Among 11 crystals that contain tellurium, we look for an elastic constant C11 of 72.3 GPa within 1.0 GPa, running RPBE calculations in SIESTA for one candidate at a time.

Earlier calculations give the volume per atom for each candidate, as the table lists.

```
candidate    structure  volume per atom (Å³)
MgTe          wurtzite                35.869
MgHgTeSe           R3m                33.857
MgTe       zinc blende                35.879
Mg2TeS             R3m                29.845
ZnTe          wurtzite                30.569
Hg4TeS3          P-4m2                29.232
CdTe       zinc blende                38.534
ZnCd2Te2S         P3m1                32.240
HgTe       zinc blende                36.738
CdTe          wurtzite                37.338
Cd2TeS             R3m                32.417
```

For crystals that contain tellurium, earlier results show that the elastic constant C11 mostly falls as the volume per atom rises, with a larger volume per atom giving a lower elastic constant C11. This steers the search.

The first candidate is CdTe (zinc blende), and its elastic constant C11 comes out at 37.0 GPa. The result is too low, so we move to a crystal with a smaller volume per atom: ZnTe, with 30.569 Å³. It gives 72.7 GPa. With this result the crystal matches 72.3 GPa, and the search stops after two runs.